Goal: find the biaxial strain in its plane at which the mean nearest-neighbour distance of VSeS (single layer) reaches 2.4071 Å, within 0.0008 Å. Calculations with PET-OMat-S in UPET answer this. Possible settings: -1, -0.5, 0, +0.5 and +1 % only.

At -1 % the result is 2.4033 Å. Current result too low, and stretching a crystal usually moves its atoms apart, so the search moves to 0 %. Result: 2.4115 Å. Following a straight line through the last two runs, about -0.54 % should hit the target. At -0.5 %, the nearest setting available, the result is 2.4074 Å. The search ends with this run, as the result lies within the tolerance.